The search concerns which of 12 films that contain zirconium has an electron affinity of 3.886 eV to within 0.100 eV. Candidates are evaluated one by one using PBE in the unnamed code.

The band gap of each candidate, as known from earlier calculations, is listed in the following table.

| candidate | crystal structure | film | band gap (eV) |
|---|---|---|---|
| ZrTiN2O(010) | Cc | 5.4 Å | 1.9 |
| ZrTi3O8(010) | Cmmm | 10.0 Å | 1.5 |
| ZrGeTe4(110) | Cmc2_1 | 3.9 Å | 1.2 |
| ZrO2(100) | P4_2/nmc | 9.1 Å | 2.9 |
| ZrCdSeC(11-20) | P3m1 | 8.0 Å | 0.9 |
| Sr2ZrSnO6(100) | P4/mbm | 11.6 Å | 2.2 |
| BaZrO3(100) | I4/mcm | 11.9 Å | 3.6 |
| SrZrTiPbO6(100) | I-4 | 5.7 Å | 3.2 |
| Sr2ZrTiO6(100) | I4/m | 5.7 Å | 3.6 |
| ZrGeO4(010) | Cmmm | 13.5 Å | 1.3 |
| Zr2SeO3(010) | – | 10 Å, Se at the surface | 1.8 |
| ZrSO(100) | P4/nmm | 14.4 Å | 1.3 |

Candidates are selected on the basis that, for films that contain zirconium, earlier results mostly link a larger band gap with a smaller electron affinity.

ZrGeO4(010) is calculated first and gives 6.066 eV.

Since this result is too high, a crystal with a larger band gap is selected next: ZrO2(100), with 2.9 eV, which gives 2.185 eV.

Linear estimation based on the last two results indicates a band gap of roughly 2.2 eV. The candidate nearest to this, Sr2ZrSnO6(100) at 2.2 eV, results in 3.707 eV.

A linear estimate from the last two results puts the target near a band gap of 2.1 eV. The nearest remaining candidate, ZrTiN2O(010), with 1.9 eV, yields 3.848 eV.

The target of 3.886 eV is thus met by this crystal, and no further candidates were examined.